# The lattice parameter a of Sr2HfTiO6 (P4/mmm) as a function of the pressure

A search was made for the pressure at which the lattice parameter a of Sr2HfTiO6 (P4/mmm) equals 4.0572 Å to within 0.0030 Å, using PBE as implemented in VASP 6.6.1. Only the settings 0, 3, 6 and 9 GPa can be examined, as the runs are restricted to these values.

The search begins at 6 GPa, where the value is 4.0134 Å. It is known that pressure usually shortens the lattice parameters. As the result so far was too low, the search continued with 3 GPa, yielding 4.0354 Å. From the last two runs, a linear estimate puts the target at roughly 0.0 GPa. The closest setting that can be used is 0 GPa, where the value is 4.0592 Å. This is close enough to the target of 4.0572 Å, and the search ended after three runs.